Locating a specified minimum optical phonon frequency among crystals of space group P4/mmm that contain silicon

This memo records a search among 13 crystals of space group P4/mmm that contain silicon for a minimum optical phonon frequency of 221 cm⁻¹ within 5 cm⁻¹, calculating one candidate at a time with r2SCAN in VASP 6.6.1.

For guidance, the already known mean atomic mass of the candidates is tabulated below.

| candidate | mean atomic mass (u) |
|---|---|
| FeSi2 | 37.3 |
| NiRuSi2 | 54.0 |
| MnSi2 | 37.0 |
| CoNiSi4 | 38.3 |
| CoPtSi4 | 61.1 |
| CoIrSi4 | 60.6 |
| NiIrSi4 | 60.5 |
| FeNiSi4 | 37.8 |
| WSi2 | 80.0 |
| IrRuSi2 | 87.4 |
| NiRuSi4 | 45.4 |
| ZrHfSi2 | 81.5 |
| CoPdSi4 | 46.3 |

The choice of candidate follows a trend seen in earlier results for crystals of space group P4/mmm that contain silicon. There, a higher mean atomic mass mostly comes with a lower minimum optical phonon frequency. First run: ZrHfSi2, giving 99 cm⁻¹. The last value is too low. Moving to a lower mean atomic mass, the next candidate is MnSi2, with 37.0 u. It gives 220 cm⁻¹. This crystal is the one sought. The search is complete.